At what strain along [11-20] under uniaxial stress does the band gap of LiGaO2 (R-3m) come to 4.036 eV, give or take 0.010 eV? This search answers the question with PBEsol calculations run in VASP 6.6.1. Runs are available at -1.2, 0, +1.2 and +2.4 % and at no other settings.

At 0 %, the starting point, the calculation yields 3.979 eV.

Since the result is below the target and one run gives no direction, we add a run at +2.4 %, which yields 3.784 eV.

The linear estimate from the last two runs is about -0.7 %. The nearest setting we can use is -1.2 %, and it gives 4.030 eV.

The result is close enough to the target of 4.036 eV, and no further runs are needed.